Target: lattice parameter b of TiSnSeO2 (Pmm2) equal to 4.709 Å, tolerance 0.020 Å. Variable: pressure. Method: PBEsol. Program: GPAW. Runs are available only at the following settings: 0, 5, 10, 15 and 20 GPa.

At 0 GPa, the calculated value is 5.081 Å. As pressure usually shortens the lattice parameters, a value that is too high indicates on which side to continue. The next run uses 5 GPa and yields 4.937 Å.

From a linear estimate the target lies at about 12.9 GPa. At 15 GPa, the nearest available setting, the value is 4.759 Å. A straight line through the last two runs reaches the target at about 17.8 GPa. The nearest available setting is 20 GPa, which gives 4.696 Å. This is within the tolerance, and the search ends.